### Finding the thickness of a film with (11-20) faces that gives TaMoC2 (P-6m2) a target surface energy

The aim of this search is to find the thickness of a film with (11-20) faces at which the surface energy of TaMoC2 (P-6m2) reaches 3.07 J/m², within 0.01 J/m². Each run is an r2SCAN calculation in GPAW. Only the settings 4.4, 5.9, 7.4 and 8.9 Å can be computed.

At 8.9 Å, the first calculation gives 3.04 J/m². Because the first run was made at an extreme setting and came out too low, every remaining choice lies on one side of it. The workflow therefore moves to 5.9 Å, and this run returns 3.09 J/m². The target lies between the results at 5.9 Å and 8.9 Å, so the next run is at 7.4 Å, between the two. It gives 3.07 J/m². The search is complete after three runs, because this value is within the tolerance.